### Adjusting the biaxial strain in the (0001) plane to reach a target minimum direct gap in AlCuO2 (P6_3/mmc)

We look for the biaxial strain in the (0001) plane at which AlCuO2 (P6_3/mmc) has a minimum direct gap of 4.021 eV. A result within 0.007 eV of this counts as a match. All runs use HSE06 in VASP. The atomic positions and cell shapes come from an earlier relaxation with PBEsol. To answer this, we work with a short list of settings: -2, -1, 0, +1 and +2 %. No other settings can be used for the runs.

The first run, at +1 %, gives 3.982 eV. The result is lower than we want, but one run cannot tell us the direction to take. We therefore make a second run at -1 %, which gives 3.909 eV. The last two runs define a straight line, and that line reaches the target near +2.1 %. The closest setting on offer is +2 %. It gives 4.018 eV. The result at +2 % is 4.018 eV, and this is close enough to 4.021 eV. In total we needed three runs.